The target was an elastic constant C44 of 36.11 GPa, within 5.00 GPa, and the candidates were 14 crystals of two elements. I calculated them one at a time with SevenNet-l3i5 in SevenNet 0.13.0.

The volume per atom of each candidate was already known from earlier calculations:

| candidate | volume per atom (Å³) |
|---|---|
| CoNi4 (I4/m) | 10.82 |
| Ni3Sb (Cu3Au type) | 12.91 |
| AlN (wurtzite) | 10.63 |
| CoAg (WC type) | 14.59 |
| MgZn13 (Fm-3c) | 16.38 |
| Ni4Ir5 (I4/mmm) | 13.09 |
| Co7Ru (P4/mmm) | 11.16 |
| CoRh (P3m1) | 12.60 |
| Gd2O3 (P-4m2) | 16.64 |
| ScN (rock salt) | 11.47 |
| HfCo3 (Cu3Au type) | 12.96 |
| Co2Cu3 (R-3m) | 11.51 |
| InSb (zinc blende) | 36.68 |
| Co12W (Im-3) | 11.50 |

I relied on a trend seen in earlier results for crystals of two elements: a larger volume per atom mostly came with a lower elastic constant C44.

First I calculated ScN. Its elastic constant C44 was 145.97 GPa. That was too high, so I took a crystal with a larger volume per atom next: Gd2O3, with a volume per atom of 16.64 Å³. It gave 22.60 GPa. From a linear estimate based on the last two results, the target corresponded to a volume per atom of roughly 16.07 Å³. The closest remaining candidate was MgZn13, at 16.38 Å³, which gave 8.66 GPa. The step to MgZn13 led away from the target, against expectation, so the volume per atom did not tell the whole story. The search continued. Since the value was too low, I went for HfCo3, with a smaller volume per atom of 12.96 Å³. It came out at 51.63 GPa. The last two points, on a straight line, pointed to a volume per atom of about 14.20 Å³. Among the remaining crystals, CoAg with 14.59 Å³ was closest. It gave 33.92 GPa. That was within the tolerance of the target, so this crystal was the one I was looking for.